The mean nearest-neighbour distance of crystals that contain antimony and a search for a target value

There are 12 crystals that contain antimony to choose from. The aim is a mean nearest-neighbour distance of 2.369 Å, within 0.040 Å. Candidates are calculated one after the other with PBEsol in VASP. The mean atomic mass of all candidates is already available. It is listed below.

```
candidate,mean atomic mass (u)
LiSbTe2 (Imma),96.0
Ga3Sb2P5 (R3m),60.8
SrBiSbO6 (P312),57.2
Al2Ga3SbAs4 (R3m),68.5
AlSbO4 (I-4),35.5
Ga6SbAsP4 (Pm),61.6
Ga2In3Sb4As (R3m),104.6
AlBSb2 (R3m),70.3
AlIn7Sb5As3 (P3m1),104.0
AlSbO4 (P6_3mc),35.5
AlSb (Cmcm),74.4
Pd12Sn3Sb (Fmm2),109.7
```

We use a rule from earlier results for crystals that contain antimony. In these crystals, the mean nearest-neighbour distance mostly rises with the mean atomic mass. So a higher mean atomic mass points to a larger mean nearest-neighbour distance.

The search begins with AlIn7Sb5As3, which gives 2.695 Å.

The value is too high. We therefore choose a crystal with a lower mean atomic mass. That crystal is AlBSb2, with 70.3 u. It gives 2.386 Å.

The result lies within the tolerance. So this is the crystal sought.